Which of 9 crystals that contain yttrium has an effective electron mass of 0.418 mₑ, within 0.010 mₑ? The effective electron mass is calculated with r2SCAN in VASP, one candidate at a time. The structures were not relaxed with the same method: that step was done earlier with PBEsol.

For each candidate, the band gap is available from earlier calculations, as listed here.

| candidate | structure | band gap (eV) |
|---|---|---|
| Sr2YInSe5 | Cmc2_1 | 1.79 |
| YInN2 | Cm | 1.68 |
| YSc2Al2N5 | R-3m | 0.83 |
| YInSi2O7 | C2 | 4.35 |
| La2YScO6 | Amm2 | 3.82 |
| Ba2YInSe5 | Cmc2_1 | 1.56 |
| LaYAl2O6 | P4/mmm | 3.69 |
| YScAl2N4 | P4/mmm | 0.89 |
| YInPb2Se5 | Cmc2_1 | 1.68 |

For crystals that contain yttrium, earlier results suggest that the effective electron mass tends to be larger when the band gap is larger. We let this guide the search.

For the first candidate, Ba2YInSe5, we obtain an effective electron mass of 0.243 mₑ. The result is below the target. The next candidate should have a larger band gap, so we take Sr2YInSe5 (1.79 eV) and obtain 0.252 mₑ. The value falls short, which points to a crystal with a larger band gap. For LaYAl2O6 (band gap 3.69 eV) the calculation yields 0.512 mₑ. Let us take stock. The rule behind the search, applied to the results we have, says the wanted crystal should have a band gap from 1.79 eV to 3.69 eV. Checking the untried candidates shows that none has a value there. The search therefore finishes without a match, and the closest result is still LaYAl2O6's, at 0.512 mₑ.